**Exercise: screening crystals of space group P6/mmm for a target density of states near the Fermi level**

Our target is a density of states near the Fermi level of 0.50 states/eV per atom, with a tolerance of 0.02 states/eV per atom. The candidates are 8 crystals of space group P6/mmm. We compute their densities of states near the Fermi level one by one with r2SCAN in the unnamed plane-wave code.

The table lists the mean nearest-neighbour distance of each candidate. These values come from earlier calculations.

| candidate | mean nearest-neighbour distance (Å) |
|---|---|
| HfB2 | 2.04 |
| ThSi2 | 2.64 |
| TiCu2 | 2.47 |
| TiB2 | 1.96 |
| Zr | 2.99 |
| LaAl2 | 2.89 |
| AgC6 | 1.70 |
| ZrB2 | 2.07 |

We can use a trend found in earlier results for crystals of space group P6/mmm. In these crystals, the density of states near the Fermi level is mostly higher where the mean nearest-neighbour distance is larger. That guides our choice. First we take ThSi2. Its density of states near the Fermi level is 0.46 states/eV per atom. Too low. Next comes LaAl2, with a larger mean nearest-neighbour distance of 2.89 Å. It yields 0.51 states/eV per atom. The tolerance is met. We have found the crystal after two runs.